At which biaxial strain in the (001) plane does NaFeO2 (C2/m) have a volume per atom of 11.086 Å³, within 0.020 Å³? We answer this question with PBE calculations in VASP. The calculations are possible at -1.5, -0.75, 0, +0.75 and +1.5 % and at no other setting.

The first run, at 0 %, gives 10.857 Å³. So far the result is too low. We know that stretching a crystal usually gives it more volume. This points to +1.5 %, which yields 11.095 Å³. This lies within the tolerance of the target, so the search ends after two runs.